**Target volume per atom within a group of crystals that contain aluminium**

This entry searches 14 crystals that contain aluminium for one with a volume per atom of 22.91 Å³, within 0.50 Å³. Candidates are calculated one by one with PBE+U in VASP 6.6.1.

The table lists the mean atomic mass of all candidates, known beforehand.

\begin{tabular}{lr}
\hline
candidate & mean atomic mass (u) \\
\hline
EuAlInO4 (C2) & 51.1 \\
Gd3Al2Pt2 (Pbcm) & 130.8 \\
V3AlAgO8 (Cm) & 32.0 \\
SrAl2Ni2O6 (I4/mcm) & 32.3 \\
Ca2EuAl3Si3 (P6\_3/mmc) & 44.1 \\
Eu4Mg15AlCu4 (Cmmm) & 52.2 \\
Mn2Al4O9 (Pbam) & 24.1 \\
Al3FeB6O15 (R3) & 17.7 \\
MnAlGeO4 (Pnma) & 31.2 \\
Li2AlNi3O6 (C2) & 26.1 \\
Al2Fe3O6 (Pnnm) & 28.9 \\
Ba2Al6FeO12 (R-3) & 32.6 \\
Gd2AlAu7P3 (I-4m2) & 139.5 \\
Ca2Al2FeO6 (P1) & 26.0 \\
\hline
\end{tabular}

The choice follows a trend seen in earlier results for crystals that contain aluminium. There, a higher mean atomic mass mostly means a larger volume per atom.

1. The search starts with V3AlAgO8. The result is 11.02 Å³.
2. The result is below the target. Gd3Al2Pt2 has a higher mean atomic mass (130.8 u) and is tried next. It gives 22.71 Å³.

This is the one that was looked for, with the target of 22.91 Å³ met.